# Which of the crystals that contain cobalt reaches the target maximum atomic spin moment

Among 10 crystals that contain cobalt, we look for a maximum atomic spin moment of 6.7 μB, within 0.1 μB, and run PBE in PySCF on one candidate at a time.

Earlier calculations give the density of states near the Fermi level of each candidate, as the table lists.

| candidate | structure | DOS within 0.2 eV of the Fermi level (states/eV per atom) |
|---|---|---|
| CoSi | CsCl type | 0.70 |
| ZnCoNiSn | P4mm | 0.51 |
| TiCo2Bi | Heusler | 1.21 |
| Fe2CoNi | P4/mmm | 1.16 |
| CoPd | CsCl type | 1.51 |
| CoCuAg2 | P-6m2 | 0.64 |
| TiAlCo2 | P4/mmm | 0.42 |
| GdCo5 | P6/mmm | 1.52 |
| FeCo | CsCl type | 0.60 |
| CoMo | CsCl type | 1.11 |

Earlier results for crystals that contain cobalt show that those with a higher density of states near the Fermi level mostly have a larger maximum atomic spin moment. This guides the choice of candidates.

The first candidate is CoCuAg2, and its maximum atomic spin moment comes out as 1.8 μB. Since the value lies below the target, we choose a higher density of states near the Fermi level and calculate GdCo5 (1.52 states/eV per atom), which gives 6.7 μB. This crystal meets 6.7 μB, and the search concludes.